**Screening crystals that contain oxygen for a target extinction coefficient at 589 nm**

Among 10 crystals that contain oxygen, I look for one with an extinction coefficient at 589 nm of 0.275, within 0.020, calculating one candidate at a time with r2SCAN+rVV10 in VASP 6.6.1.

From earlier calculations, the candidates have the following values of minimum direct gap.

```
candidate   structure  minimum direct gap (eV)
Lu2Ge2O5        P-3m1                      1.0
SiPb5O8           P-1                      2.7
SnPb5O8           P-1                      3.0
Sc2Ge2O5        P-3m1                      1.1
PbO              Pbcm                      2.7
GePb5O8           P-1                      2.7
Mg2ZnGe3O6         Pm                      2.0
PdGeO3           C2/m                      1.1
Mg2ZnSn3O6         Pm                      1.6
In2Ge2O5        P-3m1                      0.6
```

Earlier results for crystals that contain oxygen show that those with a larger minimum direct gap mostly have a lower extinction coefficient at 589 nm, and I use that to guide the choice.

The first candidate is In2Ge2O5, with an extinction coefficient at 589 nm of 0.611.

Too high, so I move to a larger minimum direct gap. Mg2ZnSn3O6 has 1.6 eV and comes out at 0.381.

The linear estimate from the last two results points to a minimum direct gap of about 2.1 eV. Mg2ZnGe3O6 is nearest among those left, with 2.0 eV, and comes out at 0.272.

This meets the target 0.275 within the tolerance, and the search ends with this crystal.